Search log for CaSe (rock salt): which thickness of a film with (001) faces gives an electron affinity of 2.138 eV, with a tolerance of 0.006 eV? Each point is an RPBE calculation in SIESTA 5.4.2. The geometries used here come from an earlier relaxation with PBE. Of all possible settings, only 8.9, 11.9, 14.9 and 17.9 Å can be used in a run.

At 17.9 Å, the first calculation returns 2.175 eV. With the starting run at the edge of the range and its value too high, all remaining candidates lie on one side. Result for 14.9 Å: 2.152 eV. The value moved toward the target without reaching it. A run further along, at 8.9 Å, returns 2.045 eV. The target lies between the results at 8.9 Å and 14.9 Å, so the next run is at 11.9 Å, between the two. It gives 2.138 eV. That is within tolerance, so the search stops here.